Which biaxial strain in its plane gives SnS2 (single layer) a maximum zone-centre phonon frequency without LO shift of 330.8 cm⁻¹, within 1.0 cm⁻¹? Runs with PBE in CP2K settle it. Runs can be done only at 0, +0.75, +1.5 and +3 %.

We start at +0.75 % and obtain 335.9 cm⁻¹. The value exceeds the target. To find the direction, a second run is made at +1.5 %. It gives 331.0 cm⁻¹. The result is close enough to 330.8 cm⁻¹, and the search ends here.